Which of 13 crystals that contain tin has an effective hole mass of 1.72 mₑ, within 0.06 mₑ? We calculate the effective hole mass candidate by candidate with r2SCAN in the unnamed plane-wave code.

The following table gives the band gap of the candidates, as obtained in earlier calculations.

| candidate | structure | band gap (eV) |
|---|---|---|
| ZnIn2SnO6 | R3 | 1.89 |
| ZnCdSn2As2P2 | P1 | 0.53 |
| Ti2Sn3O10 | P4_2/mnm | 2.26 |
| Mg2SnSe3 | Immm | 0.96 |
| PtSnS4 | Imma | 0.93 |
| MgSnAsP | I2_12_12_1 | 1.37 |
| LiSn2BiO6 | R3 | 2.59 |
| Zr2SnPbO6 | Pmm2 | 1.89 |
| NaSnP | P6_3mc | 0.88 |
| Cd3Cu2Sn3O8 | C2 | 0.61 |
| Mg2SnS3 | Immm | 1.27 |
| ZnSnAsP | I2_12_12_1 | 0.75 |
| ZnAg2SnS4 | Pmn2_1 | 0.82 |

For crystals that contain tin, earlier results link a larger band gap with a larger effective hole mass in most cases. The next choice relies on this.

Candidate one is Zr2SnPbO6, which yields 0.60 mₑ. To raise the result, we pick LiSn2BiO6, whose band gap is larger at 2.59 eV. The calculation gives 1.70 mₑ. With its value inside the tolerance around the target of 1.72 mₑ, this crystal completes the search after two runs.